At which strain along [010] under uniaxial stress does the mean nearest-neighbour distance of ZrHfTi2Si4 (Pm) reach 2.523 Å, within 0.002 Å? You answer this with PBEsol calculations in VASP. You can run the calculation only at -1.5, 0, +1.5 and +3 %.

The first run, at -1.5 %, gives 2.511 Å. The current value is too low. From physics we know that stretching a crystal usually moves its atoms apart, so +1.5 % is the sensible next choice. It yields 2.533 Å.

From a linear estimate, the target lies at about +0.1 %. You run the nearest setting, 0 %, which gives 2.522 Å. With this result the search is complete.